Question: at which biaxial strain in the (0001) plane does the band gap of Mg2GeSnO6 (R3) reach 2.89 eV, within 0.01 eV? We answer this with PBE calculations in VASP. Runs are only possible at -0.5, 0, +0.5 and +1 %.

We start at 0 %. The result is 2.96 eV. The value is above the target. To find the direction, a second run is made at +0.5 %. The result is 2.89 eV. The result falls within the tolerance. The search is done, with two runs in total.